Runs with PET-OMat-S+D3(BJ) in UPET 0.3.1 determine at which biaxial strain in the (10-10) plane the density of KLuS2 (R-3m) comes to 4.71 g/cm³, within 0.02 g/cm³. The settings open to calculation are -3, -1.5, 0, +1.5 and +3 %, and no others.

First run at 0 %: 4.80 g/cm³. The current value is too high. It is known that stretching a crystal usually lowers its density. The next setting is therefore +1.5 %, giving 4.71 g/cm³. The result is within the tolerance, and the search stops.